**Which of the crystals of two elements has the wanted static permittivity**

The question was which of 12 crystals of two elements had a static permittivity of 4, within 1. We calculated the static permittivity one candidate at a time, with r2SCAN+D4 in the unnamed code.

The table shows the band gap of the candidates, as found in earlier calculations.

\begin{tabular}{lr}
\hline
candidate & band gap (eV) \\
\hline
BN (wurtzite) & 5.7 \\
SiO2 (Pa-3) & 5.5 \\
AlAs (zinc blende) & 1.8 \\
In2Te5 (I4/m) & 1.3 \\
AlN (zinc blende) & 3.9 \\
Ca3N2 (R-3c) & 1.2 \\
MgSe (zinc blende) & 3.4 \\
BiO2 (C2/c) & 1.7 \\
SiO2 (C222\_1) & 6.4 \\
GaSe (Pnnm) & 1.6 \\
NaF (rock salt) & 7.3 \\
ZnS (wurtzite) & 2.8 \\
\hline
\end{tabular}

For crystals of two elements, earlier data linked band gap and static permittivity. A larger band gap mostly came with a lower static permittivity. That guided which candidate we tried.

1. The search began with AlAs, which gave 10.
2. The result was above the target. We chose AlN, whose band gap was larger at 3.9 eV. It gave 8.
3. Above the target. A crystal with a larger band gap was needed. We took SiO2 (Pa-3) (5.5 eV), which gave 14.
4. Against the rule of thumb, SiO2 (Pa-3) took us further from the target. Clearly band gap was not the only factor. The search continued. To lower the result, we selected a crystal with a larger band gap: SiO2 (C222_1), at 6.4 eV. Its calculation yields 4.

This crystal met the target of 4. The search ended.